The question was at which share of W replaced by Nb the density of GaW3 (Pm-3n) comes to 14.76 g/cm³, within 0.40 g/cm³. We answered it with SevenNet-l3i5 calculations in SevenNet 0.13.0. Runs can be performed at 0, 16.7, 50, 83.3 and 100 %, and at no other setting.

A first calculation at 0 % yielded 16.26 g/cm³. Starting at the limit of the range, the first run gave too high a value. The remaining settings all lie on one side of it. Of these, 50 % comes next. Its run gives 12.14 g/cm³.

From the last two runs, a linear estimate puts the target at about 18 %. The run at the nearest setting, 16.7 %, yielded 14.86 g/cm³. This meets the tolerance. In total, the search required three runs.

The table below lists all runs described above in the order in which they were performed.

| share replaced (%) | density (g/cm³) |
|---|---|
| 0 | 16.26 |
| 50 | 12.14 |
| 16.7 | 14.86 |